Task: find the biaxial strain in the (0001) plane at which the volume per atom of FeIr (R-3m) reaches 13.40 Å³ within 0.07 Å³, using PET-OMat-S calculations in UPET. The calculations can be run at -3, -1.5, 0, +1.5 and +3 % and at no other setting.

The run at 0 % comes out at 12.77 Å³.

So far the value is too low, and stretching a crystal usually gives it more volume. This points to +1.5 %, giving 13.38 Å³.

This lies within the tolerance. Done after two runs.